A target lattice parameter a among crystals of space group P3m1

The question was which of 14 crystals of space group P3m1 reaches a lattice parameter a of 4.025 Å within 0.030 Å, and we answered it by calculating one candidate at a time with PBE+D4 in VASP. We already had the mean atomic mass of each candidate, listed here.

\begin{tabular}{lr}
\hline
candidate & mean atomic mass (u) \\
\hline
MgCdS2 & 50.21 \\
Ga3InTe2Se2 & 92.14 \\
Bi6Te5Se & 164.24 \\
Ca2BrCl3 & 44.40 \\
Zn2BrCl3 & 52.84 \\
AlGa2N3 & 34.74 \\
Ga2AsP & 61.34 \\
Cu2SbBr & 82.19 \\
Zn2Cd2SeS3 & 66.34 \\
Ga3InSe2S2 & 68.26 \\
In2AsP & 83.88 \\
CdZnS2 & 60.48 \\
Al2AsP & 39.96 \\
Zn3CdTe4 & 102.37 \\
\hline
\end{tabular}

The choice is guided by earlier results for crystals of space group P3m1, in which a higher mean atomic mass mostly came with a larger lattice parameter a. The search began with Ga3InSe2S2, with a result of 3.742 Å. This is too low, so we turned to a crystal with a higher mean atomic mass: Zn3CdTe4, whose mean atomic mass is 102.37 u, gives 4.361 Å. Joining the last two results by a straight line suggests a mean atomic mass of roughly 83.85 u. The closest remaining candidate is In2AsP, at 83.88 u, which yields 4.242 Å. Since the result is too high, we chose Cu2SbBr, whose mean atomic mass is lower at 82.19 u, and obtained 4.007 Å. This lies within the tolerance around the target of 4.025 Å, so this crystal is the one sought, found after four runs.